The search seeks, among 12 crystals that contain zinc, one with a minimum direct gap of 4.89 eV to within 0.20 eV, calculating each candidate in turn with PBEsol+D3(BJ) in GPAW. Before these calculations, the structures were relaxed with PBE. Known values of mean atomic mass for the candidates are as follows.

| candidate | mean atomic mass (u) |
|---|---|
| Ba2ZnB6O12 (R-3) | 28.4 |
| ZnSe (P6_3mc) | 72.2 |
| Ca3Zn6BiAs3P2 (P31m) | 67.2 |
| MgZnF4 (P-42_1m) | 27.6 |
| ZnCdSeS (P3m1) | 72.2 |
| Zn4TeSe2S (Pm) | 72.4 |
| Mg3Zn5Se7S (Pm) | 61.5 |
| MgZnO2 (Pmn2_1) | 30.4 |
| Zn5CdSe2S4 (P3m1) | 60.5 |
| ZnSe (zinc blende) | 72.2 |
| MgZnGa4O8 (F-43m) | 35.5 |
| ZnAg2SiSe4 (I-4) | 78.1 |

Earlier results for crystals that contain zinc show that those with a higher mean atomic mass mostly have a smaller minimum direct gap, which guides the choice of candidates.

1. ZnCdSeS is taken first and gives 0.96 eV.
2. To raise the result, MgZnF4, with a lower mean atomic mass of 27.6 u, is calculated next: 4.85 eV.

This crystal meets the criterion, and the search concludes after two runs.